Of 14 crystals of space group P3m1, one is sought whose Debye temperature is 196.54 K, within 10.00 K. Runs use PET-MAD-S 1.6 in UPET, one candidate after another.

Each candidate's mean atomic mass is known beforehand. The values are as follows.

```
candidate	mean atomic mass (u)
HfTiAsC	78
Ga3In2BSb6	98
HfMoC	95
ZrCuN2	46
Al3In3Sb5P	89
CdHg2Te3	149
In4AsP3	78
WMoC	97
Si4GePb	65
Si3C	24
ZnCdSeS	72
Zn2HgTe2S	103
Mg3Hg3Te4Se2	112
MgZn2Te2Se	82
```

Earlier results for crystals of space group P3m1 show that those with a higher mean atomic mass mostly have a lower Debye temperature. This guides the choice here, though the rule is drawn from crystals of space group P3m1 only. For MgZn2Te2Se, the first candidate, the Debye temperature is 230.18 K. Too high. The next candidate should have a higher mean atomic mass, so Al3In3Sb5P (89 u) is tried. It gives 238.12 K. This breaks the rule of thumb, as Al3In3Sb5P lies further from the target. Mean atomic mass is not everything, so the search carries on. Since the value is too high, WMoC is chosen for its higher mean atomic mass of 97 u. Its result is 445.96 K. Against the rule of thumb, WMoC ends up further from the target. Clearly mean atomic mass is not the only factor. The search goes on. Since the value is too high, CdHg2Te3 is chosen for its higher mean atomic mass of 149 u. Its result is 113.29 K. Since the value is too low, Mg3Hg3Te4Se2 is chosen for its lower mean atomic mass of 112 u. Its result is 161.54 K. Too low. The next candidate should have a lower mean atomic mass, so Zn2HgTe2S (103 u) is tried. It gives 200.24 K. This crystal is the one sought. The search is complete after six runs.